We sought, among 12 crystals of space group P4/mmm, a crystal with a transverse speed of sound of 4.007 km/s to within 0.100 km/s. Candidates were calculated one after another with PET-OMAD-S using UPET 0.3.1.

Values of the volume per atom from earlier calculations are collected for all candidates in the following table.

```
candidate  volume per atom (Å³)
CsPbBrCl2                37.106
NbRh                     15.308
YAl2InAs4                21.133
K2PtBr4                  33.096
GaInTe2                  26.860
TaNbB2                   11.989
NaBi                     27.786
TaNbMo2                  16.298
Na2BrCl                  24.190
TaNb                     17.601
CaMg2SbN                 18.261
ScTiN2                   10.118
```

Earlier results establish a tendency within crystals of space group P4/mmm: those with a larger volume per atom mostly have a lower transverse speed of sound. The candidates were chosen with this in mind.

We began with NbRh, for which the transverse speed of sound is 2.667 km/s.

Since the result is too low, ScTiN2, whose volume per atom is smaller at 10.118 Å³, was calculated next, giving 5.957 km/s.

Linear estimation from the two most recent results points to a volume per atom of about 13.194 Å³. Among the remaining crystals, TaNbB2, with 11.989 Å³, is closest and gave 4.003 km/s.

This crystal thus satisfies the target of 4.007 km/s within the tolerance and is the one sought.